The target is a minimum direct gap of 0.865 eV, within 0.100 eV. There are 12 crystals of four elements to choose from. Each is calculated in turn with r2SCAN in VASP 6.6.1. The structures used here were relaxed with PBE+D3(BJ) before these calculations were made. For each candidate, the known mean atomic mass is shown in the table.

| candidate | structure | mean atomic mass (u) |
|---|---|---|
| WMoTeS3 | P3m1 | 84 |
| GaB3AsN3 | Cm | 27 |
| Al2AsNO8 | P222 | 23 |
| HfSnSeS3 | P3m1 | 79 |
| TiSn3Se5S3 | P3m1 | 75 |
| BiSbTe2S | R3m | 124 |
| NbInP2Br2 | Pm | 72 |
| Bi2TeSeS | R3m | 131 |
| GaIn3Se2S2 | P3m1 | 80 |
| ZrP2H2O6 | P-3m1 | 23 |
| ZrMoTeO8 | P3m1 | 40 |
| TaInSe2S2 | Pm | 86 |

Among crystals of four elements, a higher mean atomic mass mostly goes with a smaller minimum direct gap. This follows from earlier results and guides the search.

1. The search begins with TiSn3Se5S3. Its minimum direct gap is 0.586 eV.
2. The result is below the target. The next choice is NbInP2Br2, with a lower mean atomic mass of 72 u. It gives 0.824 eV.

The target of 0.865 eV is met by NbInP2Br2, with 0.824 eV, after two runs.